SiC (zinc blende): density as controlled by biaxial strain in the (111) plane

Target: a density of 3.074 g/cm³ ± 0.020 g/cm³ for SiC (zinc blende). The setting varied is biaxial strain in the (111) plane, and each run is a PBE calculation in GPAW. The available settings are limited to -3, -1.5, 0, +1.5 and +3 %.

At -3 %, the starting point, the result is 3.332 g/cm³.

The current value is too high, and stretching a crystal usually lowers its density. The search therefore continued with 0 %, which produced 3.156 g/cm³.

From a linear estimate the target should lie at roughly +1.4 %. The run is made at +1.5 %, the closest available setting, and returns 3.072 g/cm³.

This meets the target within the tolerance, and the search finished after three runs.